Finding the biaxial strain in the (010) plane that gives AlGaAsP (Pmm2) the wanted mean nearest-neighbour distance

This search concerns AlGaAsP (Pmm2). We want the biaxial strain in the (010) plane at which its mean nearest-neighbour distance is 2.383 Å, within 0.002 Å. All runs use PET-OMAD-S in UPET. Pick the setting from this list: -2.4, -1.2, 0, +1.2 and +2.4 %. Other values cannot be run.

First we calculate at 0 %. This gives 2.400 Å.

With −1.2 % we get 2.382 Å. We chose this setting because the last value was too high and stretching a crystal usually moves its atoms apart. We are close enough to 2.383 Å now, so we stop. In total we made two runs.